Screening elemental crystals for a wanted value of linear thermal expansion coefficient at 300 K

Question: which of these 14 elemental crystals reaches a linear thermal expansion coefficient at 300 K of 3.28 ×10⁻⁶/K, within 0.70 ×10⁻⁶/K? I answer it by calculating candidates one by one with PBEsol in VASP. Here is the shear modulus of each candidate as known from earlier calculations.

```
candidate  structure  shear modulus (GPa)
Al            I4/mmm                   32
Bi              R-3m                   15
La          P6_3/mmc                   19
Cu               fcc                   59
Tc               hcp                  154
Ir               fcc                  241
C            diamond                  526
Ca          P6_3/mmc                    9
B               R-3m                  204
Ge          P4_32_12                   48
Ge              Cmcm                   38
Hf               hcp                   56
Ge          P4_2/mnm                   34
C           P6_3/mmc                  533
```

In earlier results for elemental crystals, the linear thermal expansion coefficient at 300 K is mostly smaller when the shear modulus is higher. This tells me which candidate to try.

My first choice is C (diamond), which gives 1.03 ×10⁻⁶/K.

Too low. I move to a lower shear modulus and choose B (204 GPa), which gives 3.41 ×10⁻⁶/K.

The result is within the tolerance, so this is the crystal I wanted.